# Picking a crystal by its minimum direct gap from crystals that contain scandium

We look for a minimum direct gap of 2.90 eV, within 0.10 eV, among 13 crystals that contain scandium, calculating one candidate at a time with PBEsol in VASP. Each candidate's mean nearest-neighbour distance is known from earlier calculations and is shown below.

| candidate | structure | mean nearest-neighbour distance (Å) |
|---|---|---|
| Sc4AlInN6 | C2/m | 2.1616 |
| Y4Sc3InN8 | P2/m | 2.3110 |
| Sc5AlN6 | R32 | 2.0578 |
| LuSc2BiO6 | P4/mmm | 2.1482 |
| Sc2ZnO4 | R3m | 2.0281 |
| Sc3SbTe5Se | Cm | 2.8214 |
| Sc2O3 | R-3m | 1.8971 |
| Sc3Zn2AlO8 | R-3m | 1.9850 |
| ScAlGa2N4 | P3m1 | 1.9472 |
| Sc4GaIn3N8 | Pm | 2.2168 |
| LaYSc2O6 | P-3m1 | 2.1052 |
| Sc3NO3 | R-3m | 2.0631 |
| MgScGaO4 | Imma | 2.0074 |

Earlier results show a rule for crystals that contain scandium: if the mean nearest-neighbour distance is larger, the minimum direct gap is mostly smaller. The choice follows this rule.

1. The first candidate is Sc3Zn2AlO8, with a minimum direct gap of 3.20 eV.
2. The result is above the target, so we move to a larger mean nearest-neighbour distance. The crystal Sc5AlN6, at 2.0578 Å, gives 1.56 eV.
3. Fitting a straight line to the last two points suggests a mean nearest-neighbour distance of about 1.9983 Å. The candidate closest to that is MgScGaO4 (2.0074 Å): 3.34 eV.
4. Since the value is too high, the next candidate has a larger mean nearest-neighbour distance: Sc2ZnO4 with 2.0281 Å, giving 2.94 eV.

That is close enough to the target of 2.90 eV, so this crystal is the answer.